Finding the pressure that gives ZnCu (CsCl type) a chosen maximum zone-centre phonon frequency without LO shift

For ZnCu (CsCl type), we search for the pressure that brings the maximum zone-centre phonon frequency without LO shift to 215 cm⁻¹, allowing a deviation of 1 cm⁻¹. All runs use PBEsol in VASP. Only the following settings are available for runs: 0, 2.5, 5 and 10 GPa.

We begin at 0 GPa and obtain 211 cm⁻¹. An initial calculation at the limit of the range gave a value below the target. Only settings in one direction are therefore left, and 5 GPa follows with 225 cm⁻¹. A straight line through the last two runs reaches the target at about 1.4 GPa. The nearest available setting is 2.5 GPa, which gives 218 cm⁻¹. No setting meets the target of 215 cm⁻¹. Its value lies between the results for the neighbouring settings 0 GPa and 2.5 GPa, but both miss the tolerance. The nearer one is 2.5 GPa, which gives 218 cm⁻¹. Interpolating linearly between them, the target would be reached at about 1.4 GPa.